**Locating a desired maximum zone-centre phonon frequency without LO shift among crystals of three elements**

We sought, among 14 crystals of three elements, one with a maximum zone-centre phonon frequency without LO shift of 837.3 cm⁻¹, within 20.0 cm⁻¹. The maximum zone-centre phonon frequency without LO shift was calculated for one candidate at a time, using PET-OMat-S in UPET. The mean nearest-neighbour distance of each candidate, known from earlier calculations, is listed in the following table.

| candidate | structure | mean nearest-neighbour distance (Å) |
|---|---|---|
| AlNi2Cu | P3m1 | 2.44 |
| TiNb2Mo3 | P4/mmm | 2.78 |
| Hf6C5N | C2/m | 2.31 |
| AlB3As4 | Amm2 | 2.14 |
| Fe2CoPt | R3m | 2.52 |
| GaInP2 | R3m | 2.43 |
| In4Cu5Sn | Cm | 2.66 |
| Hf2GeN4 | P2_1/m | 1.96 |
| NbAl6Co | C2/m | 2.67 |
| NbCrC2 | P-6m2 | 2.12 |
| Ni3Ag2Ru5 | Cmmm | 2.57 |
| ScPt2Sn | Heusler | 2.87 |
| Mn5FeGe2 | Amm2 | 2.53 |
| MgTiSe3 | R-3 | 2.55 |

Among crystals of three elements, a larger mean nearest-neighbour distance has mostly gone with a lower maximum zone-centre phonon frequency without LO shift in earlier results. The search was guided by this relation. With In4Cu5Sn as the first candidate, the maximum zone-centre phonon frequency without LO shift is 194.3 cm⁻¹. The result falls short of the target. Moving to a smaller mean nearest-neighbour distance, we calculated Hf2GeN4 (1.96 Å) and obtained 848.5 cm⁻¹. The search among crystals stopped here, with the sought crystal identified after two runs.